At which biaxial strain in the (100) plane does the minimum direct gap of BaTiO3 (P4mm) reach 2.061 eV? We allow a tolerance of 0.009 eV and find the answer with PBEsol calculations in VASP. Only the following settings are open to us for calculations: -1.5, -0.75, 0, +0.75 and +1.5 %. Any answer must come from one of these.

The first run, at 0 %, gives 2.170 eV. The result is higher than we want, but one run cannot tell us the direction to take. We therefore make a second run at -1.5 %, which gives 2.061 eV. This is close enough to the target of 2.061 eV, so the search ends after two runs.